**NbSn2BiO6 (single layer): setting the band gap by biaxial strain in its plane**

The task is to find the biaxial strain in its plane at which the band gap of NbSn2BiO6 (single layer) reaches 3.593 eV, within 0.008 eV. We answer this with HSE06 calculations in VASP 6.6.1. Before running these calculations, we relaxed all structures with r2SCAN. The available settings are 0, +0.8, +1.6 and +3.2 %. Nothing in between can be computed.

We start at 0 % and get 3.747 eV.

The first run, at the outermost setting, gave a value that is too high. With that, the search can only move in one direction. Next comes +1.6 %, with a result of 3.720 eV.

The last step went the right way but not far enough, so we go further, to +3.2 %. That gives 3.594 eV.

That is close enough to 3.593 eV, and the search ends after three runs.